### Which of the crystals that contain silicon has the wanted band gap

Out of 12 crystals that contain silicon, we want the one with a band gap of 2.392 eV, within 0.300 eV. Calculations use r2SCAN+D3(BJ) in VASP 6.6.1 and treat one candidate at a time. Keep in mind that the geometries come from a PBEsol relaxation carried out beforehand.

As a guide we use the mean atomic mass, known for all candidates and listed below.

| candidate | structure | mean atomic mass (u) |
|---|---|---|
| BaSi | Cmcm | 83 |
| CaTl2Si2 | P4mm | 101 |
| Ga2CdSiO6 | P-6m2 | 38 |
| SiGe3O8 | R-3 | 31 |
| SiO2 | P3_121 | 20 |
| SiGe5N8 | I-4 | 36 |
| Li3La3Si4 | Amm2 | 55 |
| SiO2 | rutile | 20 |
| LiAlSi | P4/nmm | 21 |
| CaCu2SiTe4 | I-42m | 88 |
| SiGeO4 | P6_3mc | 27 |
| SiSeS | P1 | 46 |

Among crystals that contain silicon, a higher mean atomic mass has so far mostly gone with a smaller band gap. This guides the choice of the next candidate.

The first calculation, for SiGeO4, gives 4.773 eV.

The value exceeds the target. Next is Li3La3Si4, with a higher mean atomic mass, namely 55 u. The calculation gives 0.000 eV.

A straight line through the last two results puts the target at a mean atomic mass of about 41 u. Of the crystals left, Ga2CdSiO6 comes nearest (38 u), and it gives 0.000 eV.

With the value too low, the next choice is SiGe3O8, which has a lower mean atomic mass of 31 u and gives 2.270 eV.

We have found the crystal we were looking for, after four runs.